Question: what biaxial strain in the (10-10) plane gives BN (wurtzite) a density of 3.394 g/cm³, within 0.009 g/cm³? Runs at several settings with PET-OMat-S in UPET answer it. The calculations are limited to -1, 0, +1 and +2 %, and no other settings are possible.

Run 1 is at +2 %. It gives 3.333 g/cm³. Current value: too low. Because stretching a crystal usually lowers its density, the search moves toward 0 %. Result: 3.455 g/cm³. A straight line through the last two runs reaches the target at about +1.0 %. The nearest available setting is +1 %, which gives 3.393 g/cm³. With this, the target 3.394 g/cm³ is met within the tolerance. The search is complete.